The question here is which of 10 crystals of two elements has an electronic permittivity of 4.65, within 0.20, with the electronic permittivity calculated for one candidate at a time at the PBE+D3(BJ) level in Quantum ESPRESSO 7.5. Before these calculations, all structures were relaxed using PBE. The band gap of each candidate is known from earlier calculations and is listed in the following table.

```
candidate    structure  band gap (eV)
NaBr         rock salt          4.085
CsI          CsCl type          3.676
SiO2            P3_221          5.704
AlP        zinc blende          1.625
NaCl         rock salt          5.018
SiC           wurtzite          2.312
SrCl2         fluorite          5.234
CsBr         CsCl type          4.246
AlN           P6_3/mmc          3.278
CsH          CsCl type          2.608
```

Among crystals of two elements, earlier results indicate that a larger band gap mostly goes together with a lower electronic permittivity, which served as a guide in selecting the next candidate.

1. The search starts with AlP, for which the calculation gives 8.11.
2. Because the last value is too high, NaBr is chosen next for its larger band gap of 4.085 eV, yielding 2.84.
3. On a linear estimate from the two latest results, the target corresponds to a band gap of roughly 3.240 eV, so AlN (3.278 eV), the closest of those left, is calculated next and yields 4.62.

As this result meets the target within the tolerance, this crystal is the one being looked for, and the search was complete after three runs.